A crystal with a set maximum zone-centre phonon frequency without LO shift among crystals of two elements

This search looks for a maximum zone-centre phonon frequency without LO shift of 123.92 cm⁻¹, within 20.00 cm⁻¹, among 12 crystals of two elements, calculating one candidate at a time with SevenNet-0 in SevenNet. Earlier calculations give the mean nearest-neighbour distance of each candidate:

```
candidate           mean nearest-neighbour distance (Å)
Hf8C5 (R-3m)                                      2.272
Nb2W3 (C2/m)                                      2.730
Mo5B6 (Cmmm)                                      2.050
RuSi (P2_13)                                      2.493
CoCu (R-3m)                                       2.492
CoCu (CsCl type)                                  2.461
TaB2 (P6_3/mmc)                                   1.951
Th2Ag (I4/mcm)                                    3.124
Zr3Sn (Pm-3n)                                     2.909
V4N (Pm-3m)                                       2.101
Co3Pd2 (C2/m)                                     2.517
TaGe (zinc blende)                                2.513
```

In earlier results for crystals of two elements, those with a larger mean nearest-neighbour distance mostly have a lower maximum zone-centre phonon frequency without LO shift. The choice of candidate follows this trend.

First calculated is CoCu (R-3m): 250.83 cm⁻¹. Too high, so the search moves to a larger mean nearest-neighbour distance and takes Nb2W3 (2.730 Å), which yields 188.75 cm⁻¹. Linear estimate: a mean nearest-neighbour distance of about 2.979 Å. Nearest remaining candidate: Zr3Sn, at 2.909 Å, giving 171.34 cm⁻¹. Above the target. Next is Th2Ag, whose mean nearest-neighbour distance is larger at 3.124 Å, giving 134.03 cm⁻¹. That matches the target of 123.92 cm⁻¹, so this is the crystal sought. The search ends after four runs.